The task is to find which of 13 crystals of space group R3m has a mean nearest-neighbour distance of 2.445 Å, within 0.030 Å. We calculate the mean nearest-neighbour distance one candidate at a time with SevenNet-l3i5 in SevenNet.

We have the mean atomic mass for all candidates in advance, as listed here.

```
candidate    mean atomic mass (u)
VMo2Si2N5                    36.9
MnCoN2                       35.5
Y2Sc2InN5                    45.3
TaNbW5Mo                    161.1
In2CO                        64.4
Zn5Se2S3                     58.1
Pt4Si3Ge                    117.2
MnCdTe2                     105.6
Zn3GaInO6                    43.3
Cd5Se4S                      91.0
MgZn3GeO6                    35.4
Al3Ga2Sb2P3                  55.7
Cd2PCl                       72.8
```

For crystals of space group R3m, earlier results link a higher mean atomic mass to a larger mean nearest-neighbour distance in most cases, and the search follows this trend.

The first calculation, for Y2Sc2InN5, returns a mean nearest-neighbour distance of 2.349 Å.

Too low. The next choice is Al3Ga2Sb2P3, with a higher mean atomic mass of 55.7 u, and it returns 2.441 Å.

This crystal satisfies the target of 2.445 Å within the tolerance, and the search closes after two runs.